We want the band gap of Al5GaN6 (P31m) to be 4.02 eV, within 0.01 eV. The question is which strain along [0001] under uniaxial stress gives this. Calculations with LDA in CP2K answer it. A calculation is possible at -4.5, -3, -1.5 and 0 %, but at no other setting.

We start at -1.5 %. The result is 4.06 eV. We are too high, but one run cannot show the way. The next run is at -4.5 %. It gives 3.96 eV. Fit a straight line to the last two points. The target falls at about -2.7 %. So the next run is at -3 %. It gives 4.02 eV. With 4.02 eV, the run at -3 % meets the target. The search is over after three runs.